### On the biaxial strain in the (100) plane required for a target maximum zone-centre phonon frequency without LO shift in AlGaInSb3 (Imm2)

At which biaxial strain in the (100) plane the maximum zone-centre phonon frequency without LO shift of AlGaInSb3 (Imm2) reaches 313.3 cm⁻¹, within 0.8 cm⁻¹, is determined below by a series of PET-OMat-S calculations in UPET 0.3.1. The available runs are restricted to the settings -2, -1, 0, +1 and +2 %.

The first run, at 0 %, gives 306.2 cm⁻¹. This is below the target, and a single run does not show in which direction to move. A second run is therefore made at -1 %. It gives 310.0 cm⁻¹.

A linear estimate from the last two runs places the target near -1.9 %. The closest setting available, -2 %, yields 313.6 cm⁻¹. This meets the target within the tolerance, and the search is concluded.